The search covers 17 crystals that contain nickel, looking for a volume per atom of 10.638 Å³ give or take 0.200 Å³. Each candidate is calculated in turn, with PBEsol in the unnamed code.

Each candidate's mean atomic mass is known beforehand. The values are as follows.

| candidate | structure | mean atomic mass (u) |
|---|---|---|
| Zr2NiPtGe2 | P-4m2 | 96.91 |
| Co2Ni2Pt | R3m | 86.07 |
| NiAg3 | P-6m2 | 95.58 |
| Co10NiRh5 | Pm | 72.66 |
| FeCo2NiB2 | Cm | 42.34 |
| Al3Ni2Pt | P4/mmm | 65.57 |
| NiSiGe | P4/nmm | 53.14 |
| MnFe2Ni12Pd | R-3m | 61.09 |
| Zn4Ni | I4/mmm | 64.04 |
| InNi2Cu | P4/mmm | 73.94 |
| MnNiB2P2 | Pm | 32.87 |
| NiCu2Bi | Heusler | 98.69 |
| NiW3 | Cu3Au type | 152.55 |
| NiPdSiGe | Pm | 66.46 |
| V3Ni4Si | Pm | 51.96 |
| MnFeNiPt | P4mm | 91.14 |
| MnNiGe | P6_3/mmc | 62.09 |

For crystals that contain nickel, earlier results link a higher mean atomic mass with a larger volume per atom in most cases. That trend steers the choice of candidate. Starting with NiSiGe, the result is 14.113 Å³. Above the target, so the search moves to a lower mean atomic mass. MnNiB2P2, with 32.87 u, gives 10.576 Å³. This is the crystal that was looked for, so the search ends here.